## Searching among point defects in crystals that contain nitrogen for a chosen defect formation energy

Among 13 point defects in crystals that contain nitrogen, a crystal with a defect formation energy of 5.5 eV is sought, with a tolerance of 0.3 eV. Each candidate is calculated in turn, using SevenNet-l3i5+D3(BJ) in SevenNet 0.13.0. For each candidate, the outward shift of the neighbours is available from earlier calculations. The table that follows gives these values.

```
candidate	crystal structure	defect	mean outward shift of neighbours (Å)
Si3N4	P6_3/m	Si vacancy, cell of 41 atoms	0.1
HfSiGe4N8	C2/m	Ge vacancy (6-fold site), cell of 27 atoms	0.3
AlGaInN3	P3m1	In vacancy (site 2 of 2), cell of 35 atoms	0.0
AlGaB4N6	Pm	B vacancy (site 3 of 4), cell of 23 atoms	0.2
Si5GeN8	Pm	Si vacancy (site 2 of 5), cell of 27 atoms	0.1
GaAlN2	P4/mmm	N vacancy (next to 2 Al and 4 Ga), +0.8% biaxial strain in the (001) plane, cell of 31 atoms	0.0
InAlN2	P3m1	Al-on-In antisite, cell of 36 atoms	-0.2
Si2GeN4	P2_1/m	Ge vacancy, cell of 27 atoms	0.1
Si3Sn3N8	C2	Sn vacancy (site 2 of 2), cell of 27 atoms	-0.1
SiGe5N8	Pm	N vacancy (site 2 of 8), cell of 27 atoms	-0.2
Sc2Al2InN5	R3m	Al vacancy (site 1 of 2), cell of 39 atoms	0.1
Sc3Al2GaN6	R3	Ga-on-Sc antisite, cell of 24 atoms	-0.1
Al2GaN3	Cm	Al vacancy (site 4 of 4), cell of 35 atoms	0.2
```

For point defects in crystals that contain nitrogen, earlier results link outward shift of the neighbours and defect formation energy. Those with a larger outward shift of the neighbours mostly have a higher defect formation energy. This relation guides the choice.

The first candidate is the Al vacancy in Al2GaN3. Its defect formation energy comes out as 9.8 eV.

Since the result is too high, the In vacancy in AlGaInN3 is chosen next for its smaller outward shift of the neighbours of 0.0 Å. It yields 5.5 eV.

This value is within the tolerance. The search thus ends after two runs with this crystal.